Which of 12 crystals of space group P4/mmm that contain palladium has a Young's modulus of 72.6 GPa, within 7.0 GPa? The Young's modulus is calculated with MACE-MPA-0 in MACE, one candidate at a time. The table lists the volume per atom of every candidate, taken from earlier calculations.

<table>
<tr><th>candidate</th><th>volume per atom (Å³)</th></tr>
<tr><td>TiFePd6</td><td>15.04</td></tr>
<tr><td>V3Cd8Pd</td><td>19.15</td></tr>
<tr><td>FeNi2Pd</td><td>12.48</td></tr>
<tr><td>Fe3Pd4Pt</td><td>14.49</td></tr>
<tr><td>CuPdIr4</td><td>16.91</td></tr>
<tr><td>HfTiZnPd</td><td>17.00</td></tr>
<tr><td>AgPd2Sn</td><td>17.50</td></tr>
<tr><td>MnNi6Pd5</td><td>13.09</td></tr>
<tr><td>Co7Pd6Pt</td><td>13.43</td></tr>
<tr><td>V6PdPt</td><td>13.82</td></tr>
<tr><td>MnFeNi5Pd</td><td>11.99</td></tr>
<tr><td>NiPdSn4</td><td>22.47</td></tr>
</table>

Guide for crystals of space group P4/mmm that contain palladium, from earlier results: a larger volume per atom mostly comes with a lower Young's modulus.

1. Calculated first, CuPdIr4 has a Young's modulus of 157.6 GPa.
2. That is too high, so a crystal with a larger volume per atom is next: NiPdSn4, at 22.47 Å³. It gives 58.8 GPa.
3. Too low. Next comes V3Cd8Pd, with a smaller volume per atom of 19.15 Å³, giving 68.0 GPa.

The match to 72.6 GPa identifies this crystal as the one sought. Three runs were made in all.